## Basal-plane product of resistivity and mean free path of MoP (WC type) as a function of pressure

This section determines the pressure at which the basal-plane product of resistivity and mean free path of MoP (WC type) reaches 12.43 ×10⁻¹⁶ Ω m², within 0.01 ×10⁻¹⁶ Ω m², using PBEsol calculations in VASP. Runs can be carried out at 0, 2, 4 and 6 GPa, and at no other setting.

The search begins at 0 GPa, where the result is 12.49 ×10⁻¹⁶ Ω m².

The value from the first run, made at the end of the available range, is too high. The search accordingly moves to the settings that remain on one side, beginning with 2 GPa, which gives 12.43 ×10⁻¹⁶ Ω m². The result therefore matches the target of 12.43 ×10⁻¹⁶ Ω m² within the tolerance, and no further runs are needed.